Determination of the biaxial strain in the (11-20) plane at which InCuO2 (R-3m) attains a prescribed minimum direct gap

For InCuO2 (R-3m), the biaxial strain in the (11-20) plane is sought at which the minimum direct gap amounts to 0.693 eV, with a tolerance of 0.010 eV. Calculations with PBEsol in the unnamed plane-wave code serve to find it. The settings open to calculation are restricted to 0, +0.75, +1.5 and +2.25 %.

The search is begun at +2.25 %, where 0.505 eV is obtained. The first run was made at the outermost setting available, and the value it gave lies below the target. Only settings on one side therefore remain, and the next run is made at +0.75 %, which gives 0.634 eV. From a straight line through the two most recent results, the target is expected at about +0.06 %. At 0 %, the closest setting available, 0.699 eV is obtained. With this result the target of 0.693 eV is reached within the tolerance, and the search is ended.